# Searching crystals of space group Imm2 that contain carbon for a chosen mean nearest-neighbour distance

Among 9 crystals of space group Imm2 that contain carbon, we look for one with a mean nearest-neighbour distance of 2.175 Å, within 0.020 Å. We calculate candidates one by one with PET-OMat-S in UPET 0.3.1. The mean atomic mass is known for all candidates. The table collects it.

| candidate | mean atomic mass (u) |
|---|---|
| TiTaVC3 | 52.6 |
| Ge5C | 62.5 |
| Na5LiC6 | 16.2 |
| GeC3 | 27.2 |
| Ta4Nb4P7C | 82.8 |
| TaNbMoC3 | 67.6 |
| Ge2Pb5C3 | 121.7 |
| TaSi2Ge2C | 65.7 |
| Ti3MoCN | 44.3 |

Earlier results on crystals of space group Imm2 that contain carbon point to a trend: where the mean atomic mass is higher, the mean nearest-neighbour distance is mostly larger. This trend guides the choice.

Our first choice, TiTaVC3, yields 2.143 Å. The result falls short, so we pick Ge5C, whose mean atomic mass is higher at 62.5 u. We obtain 2.179 Å. This crystal meets the requirement, and we end the search.